**Finding the isotropic strain that gives YB6 (Pm-3m) the wanted shortest interatomic distance**

The question addressed here is at which isotropic strain the shortest interatomic distance of YB6 (Pm-3m) reaches 1.69 Å, within 0.01 Å, and calculations with the unnamed code at the PBEsol level are used to answer it. Only the settings -4.03, -2.23, 0, +1.73 and +3.64 % are accessible to the calculations, which restricts the comparison to these points.

The search begins at 0 %, where the result is 1.62 Å. The result so far was too low, and since stretching the lattice lengthens the bonds, the next run used +3.64 %, which gave 1.69 Å. This meets the target: at +3.64 % the result is 1.69 Å, reached after two runs.